### Identification of a crystal with a specified longitudinal speed of sound among crystals that contain lead

Among 17 crystals that contain lead, a crystal with a longitudinal speed of sound of 4.57 km/s ± 0.20 km/s is sought. Candidates are calculated one after another using SevenNet at the SevenNet-0 level.

For each candidate, the volume per atom has been obtained in earlier calculations. These values are listed here.

| candidate | structure | volume per atom (Å³) |
|---|---|---|
| Ca2SnPbO6 | P4/mmm | 14.3 |
| Zn2PbO4 | Cmmm | 13.2 |
| Al2SnPbO6 | R3 | 11.3 |
| ZrTiPb2O6 | P4/mmm | 13.8 |
| La2TiPbO6 | R-3 | 15.4 |
| PtPb2 | P31m | 27.3 |
| TlPbBr3 | Pnma | 35.9 |
| SnPb4Se3S2 | R-3m | 28.4 |
| Cu2SnPbTe4 | I-4 | 33.5 |
| SnPbB2O6 | R-3 | 12.5 |
| Fe3Co3Pb2C2 | Pmmm | 12.1 |
| Pb2ClF3 | R3m | 21.7 |
| Ba2ZrPbO6 | P4/mmm | 15.9 |
| Pb2TeSe | P4/mmm | 32.9 |
| YPb3 | Cu3Au type | 29.3 |
| HfSiGePbO8 | P-1 | 11.1 |
| Sc2SnPbO6 | R3 | 13.5 |

Among crystals that contain lead, a larger volume per atom has mostly been found together with a lower longitudinal speed of sound in earlier results, and the search is guided accordingly.

Starting with Zn2PbO4, a value of 4.96 km/s was obtained.

As the last result is too high, La2TiPbO6, with a larger volume per atom (15.4 Å³), was calculated next and gave 4.63 km/s.

The result lies within the tolerance, and the crystal is taken as the one that was looked for.